We want the thickness of a film with (110) faces at which HfNF (half-Heusler) has a surface energy of 1.184 J/m². A tolerance of 0.004 J/m² is allowed. The runs use PBEsol in VASP 6.6.1. The available settings are 5.4, 9.1, 12.7 and 16.3 Å. No other values can be run.

At 9.1 Å, the first run gives 1.230 J/m². That is above the target. A single run cannot tell the direction, so we also try 12.7 Å. It gives 1.195 J/m². The direction is right, so we keep going. At 16.3 Å, the result is 1.186 J/m². That is close enough to 1.184 J/m². We stop here.